Crystals of the CsCl type with a prescribed formation energy

Among 10 crystals of the CsCl type, we look for one with a formation energy of −0.4001 eV/atom, to within 0.0800 eV/atom. Candidates are calculated one after another with rSCAN in GPAW 26.7.0.

Previous calculations provide the volume per atom of all candidates. They are collected in the following table.

| candidate | volume per atom (Å³) |
|---|---|
| CuSi | 13.31 |
| KBr | 30.96 |
| CoSi | 10.65 |
| RbBr | 34.95 |
| VMo | 14.28 |
| LaZn | 26.40 |
| VRe | 13.82 |
| VCr | 12.16 |
| CsBr | 40.28 |
| LaHg | 29.91 |

For crystals of the CsCl type, earlier results indicate that the formation energy is mostly lower where the volume per atom is larger. The choice of candidates follows this trend.

VMo is calculated first and gives −0.1345 eV/atom. To lower the result, LaZn is taken next, with a larger volume per atom of 26.40 Å³. It gives −0.3211 eV/atom. This is the crystal that was looked for. The search took two runs.